**Selecting one of the crystals of space group P2_1 by its Debye temperature**

This section describes how I searched 11 crystals of space group P2_1 for a Debye temperature of 379 K (within 8 K), computing the Debye temperature for each candidate in turn with r2SCAN in the unnamed plane-wave code.

The table below gives the volume per atom of every candidate, taken from earlier calculations.

| candidate | volume per atom (Å³) |
|---|---|
| ZrSiN2O | 15.686 |
| GeSn | 25.916 |
| Ru2SiGe | 13.665 |
| SiSn | 24.214 |
| Re2SiGe | 14.134 |
| SiGeN2O | 12.810 |
| HfSiN2O | 15.493 |
| Mn2SiGe | 12.647 |
| Zr2TeSO2 | 17.202 |
| Co2SiGe | 11.252 |
| YNbO4 | 11.987 |

Among crystals of space group P2_1, a larger volume per atom has mostly gone with a lower Debye temperature in earlier results, and I chose candidates accordingly.

1. The first candidate is Zr2TeSO2, whose Debye temperature comes out as 358 K.
2. To raise the result, I turned to HfSiN2O, which has a smaller volume per atom of 15.493 Å³. Its result is 384 K.

That is within the tolerance of the target, and I stopped the search at this crystal.